### Locating, among indium-doped crystals, a crystal of given change in volume per atom

Among 13 indium-doped crystals, I looked for one with a change in volume per atom of 4.46 % within 0.20 %, calculating the change in volume per atom with MACE-MPA-0 in MACE for one candidate at a time.

From earlier calculations, I compiled the distance to the site's neighbours of all candidates, as listed below.

```
candidate	crystal structure	defect	mean distance to neighbours (Å)
Ba5Al5Pb	P-6m2	In-doped, cell of 33 atoms	2.87
ZrSiC2	R3m	In-doped, cell of 28 atoms	2.42
SiS2	I-42d	In-doped, cell of 48 atoms	2.47
Si3N4	I-43d	In-doped, cell of 28 atoms	2.09
LaTaSi2O8	I-4m2	In-doped, cell of 36 atoms	2.12
MgZnO2	R-3m	In-doped, +1% biaxial strain in the (0001) plane, cell of 28 atoms	2.21
MgCdSn2O6	R3	In-doped, cell of 40 atoms	2.20
LiZnFe2As2	P4mm	In-doped, cell of 24 atoms	2.80
SrAl2GaSi	P-3m1	In-doped, cell of 40 atoms	2.75
TiN	rock salt	In-doped, cell of 32 atoms	2.20
Pb6Te2SeS3	P2/m	In-doped, cell of 24 atoms	3.19
ZnGa2SiAs4	I-42m	In-doped, cell of 40 atoms	2.63
LiMg2Pt	R-3m	In-doped, +2% biaxial strain in the (111) plane, cell of 32 atoms	2.89
```

For indium-doped crystals, previous results indicate that the change in volume per atom is mostly smaller when the distance to the site's neighbours is larger. This guided my selection.

My first calculation was for In-doped TiN, giving 2.66 %. With the result too low, I selected In-doped Si3N4, which has a smaller distance to the site's neighbours of 2.09 Å. It yielded 4.55 %. This crystal is therefore the one I was looking for.